The task is to find, among 12 crystals of three elements, one with a density of 9.8 g/cm³ within 0.4 g/cm³. Candidates are calculated one after another using HSE06 in the unnamed code. The following table gives the known mean atomic mass for each candidate.

```
candidate  structure  mean atomic mass (u)
BaMoO4        I4_1/a                 49.55
ZrHfO4            Pc                 55.62
ZrTa8Nb          P-1                163.17
Ti4C3O          R-3m                 30.44
HfTaSi        P4/nmm                129.17
Ba2SnO4       I4/mmm                 65.34
ScHfSn        P4/nmm                114.05
Al4Ni3Rh      P4/mmm                 48.36
Ta6RhIr         Pm-3                172.60
Zr3AlN          Cmcm                 62.93
V6SiSn          Pm-3                 56.56
HfAlNi2      Heusler                 80.71
```

Earlier results for crystals of three elements show that those with a higher mean atomic mass mostly have a higher density, and we use this to guide the choice. The search begins with Al4Ni3Rh, for which the result is 6.6 g/cm³. Since the value is too low, we try HfAlNi2, whose mean atomic mass is higher at 80.71 u. The result is 9.7 g/cm³. As this falls within the tolerance, the search ends with this crystal, after two runs in total.